There are 8 hafnium-doped crystals that contain silicon to choose from. We want a change in volume per atom of 1.64 %, with a tolerance of 0.08 %. SevenNet computes one candidate at a time with SevenNet-l3i5.

Earlier calculations give the distance to the site's neighbours of each candidate. The table lists these values.

| candidate | crystal structure | defect | mean distance to neighbours (Å) |
|---|---|---|---|
| TiNbSi4 | F222 | Hf-doped, cell of 36 atoms | 2.890 |
| Si3Ge2SnN8 | Pm | Hf-doped, cell of 28 atoms | 2.037 |
| Zr4Co7Si6 | Im-3m | Hf-doped, cell of 34 atoms | 2.754 |
| TiSi2 | Fddd | Hf-doped, cell of 36 atoms | 2.737 |
| W3MoSi8 | P2/m | Hf-doped, cell of 24 atoms | 2.701 |
| BaMg2Zn2Si3 | P-4m2 | Hf-doped, cell of 32 atoms | 3.313 |
| ScCuSi | P-62m | Hf-doped, cell of 27 atoms | 3.004 |
| NbPt2Si3 | Pmc2_1 | Hf-doped, cell of 24 atoms | 2.811 |

Earlier results for hafnium-doped crystals that contain silicon show a pattern. Those with a larger distance to the site's neighbours mostly have a smaller change in volume per atom. This guides the choice.

The first candidate is Hf-doped ScCuSi. Its change in volume per atom comes out as -0.25 %. The value is too low. We choose Hf-doped W3MoSi8, whose distance to the site's neighbours is smaller, at 2.701 Å. It returns 1.81 %. The linear estimate from the last two results is a distance to the site's neighbours of about 2.726 Å. The closest remaining candidate is Hf-doped TiSi2, with 2.737 Å. Its result is 1.11 %. The search is complete, with no crystal found. The bounds on the distance to the site's neighbours are 2.701 Å and 2.737 Å. They come from the results so far together with the guiding rule. Every untried candidate lies outside them. The closest result belongs to Hf-doped W3MoSi8, at 1.81 %.